Among 11 crystals that contain lithium, a crystal with a mean nearest-neighbour distance of 2.22 Å, within 0.04 Å, is sought. Calculations with r2SCAN in the unnamed code are carried out for one candidate after another.

Known values of the mean atomic mass for the candidates are given in the following table.

```
candidate    structure  mean atomic mass (u)
NaLiH4Cl2O2       Cmcm                    14
Li5HfAs2N       P4/mmm                    42
LiVMnO4           Cmcm                    25
LiLaO2        P6_3/mmc                    44
Li2AgSb          F-43m                    61
Ca2LiReO6        Fm-3m                    37
Cs2LiLaBr6       Fm-3m                    89
KLiTaNbO6           R3                    42
LiPd           WC type                    57
LiSc2Rh        Heusler                    50
Li8S3O           Pm-3m                    14
```

Earlier results for crystals that contain lithium show that those with a higher mean atomic mass mostly have a larger mean nearest-neighbour distance. This was used to guide the choice of candidates.

First, LiPd is calculated, giving a mean nearest-neighbour distance of 2.61 Å. A crystal with a lower mean atomic mass is required, as the last value is too high. Li5HfAs2N, whose mean atomic mass is 42 u, yields 2.24 Å. The target of 2.22 Å is matched within the tolerance by this crystal, and the search was closed after two runs.